# Searching over the strain along [0001] under uniaxial stress for a wanted Fermi velocity of CoNiTe2 (P-3m1)

Here we search for the strain along [0001] under uniaxial stress that gives CoNiTe2 (P-3m1) a Fermi velocity of 3.317 ×10⁵ m/s, to within 0.008 ×10⁵ m/s. The calculations are done with WC, using Elk. These calculations did not relax the structures themselves. The structures had already been relaxed with PBE. Before we look for an answer, keep in mind that calculations can only be run at a fixed set of settings, namely -2, -1, 0, +1 and +2 %.

As a starting point we choose 0 %, and the calculation gives 3.342 ×10⁵ m/s. So far the value is too high. To learn which way to move, we need a second point, and we take it at -1 %. The result is 3.392 ×10⁵ m/s. The last step went the wrong way, so the next run is at +1 %, on the other side. It gives 3.301 ×10⁵ m/s. Between 0 % and +1 % there is no further setting to try, and the target of 3.317 ×10⁵ m/s falls between their results. Since neither lies within the tolerance, no setting matches. Of the two, +1 % comes closest, giving 3.301 ×10⁵ m/s. Joining the two results by a straight line, we would reach the target at about +0.6 %.